# Strain along [010] under uniaxial stress required for a target minimum direct gap in GeSnTeSe (Pm)

The strain along [010] under uniaxial stress that brings the minimum direct gap of GeSnTeSe (Pm) to 1.00 eV ± 0.01 eV is sought, using HSE06@PBE in GPAW. Structural relaxation was done separately, with rev-vdW-DF2, before these runs. The available settings are limited to -0.8, 0, +0.8 and +1.6 %. No other values can be run.

A first calculation at +0.8 % yields 0.93 eV. This is too low, and one run does not show which direction raises it. A second run at 0 % gives 0.96 eV.

A straight line through the last two runs reaches the target near −1.07 %. The nearest available setting, −0.8 %, gives 1.00 eV. That meets the target within the tolerance. The search stops here after three runs.